Which of 11 crystals of space group P2_1 that contain oxygen has a band gap of 5.531 eV, within 0.200 eV? The band gap is calculated for one candidate at a time with PBEsol in Quantum ESPRESSO.

For each candidate, the mean nearest-neighbour distance is already known from previous calculations and is listed below.

```
candidate	mean nearest-neighbour distance (Å)
ZrNbO4	2.064
HfVO4	1.938
AlPO4	1.566
Ba2SiGeO6	1.861
Cu4SeSO2	2.043
ScTaO4	2.012
WTeO6	1.866
Li2H2SO5	1.430
TiSiO4	1.694
HfNbNO3	2.013
SiO2	1.615
```

In earlier results for crystals of space group P2_1 that contain oxygen, the band gap mostly falls as the mean nearest-neighbour distance rises, so that a larger mean nearest-neighbour distance goes with a smaller band gap. The candidates are chosen accordingly.

The first candidate is HfNbNO3, with a calculated band gap of 2.553 eV. The result is below the target. The search therefore moves to a crystal with a smaller mean nearest-neighbour distance, TiSiO4 (1.694 Å), which gives 3.744 eV. Since the value is too low, a candidate with a smaller mean nearest-neighbour distance is chosen next. This is AlPO4, whose mean nearest-neighbour distance is 1.566 Å, and its result is 5.544 eV. The search is complete after three runs, because this crystal matches the target within the tolerance.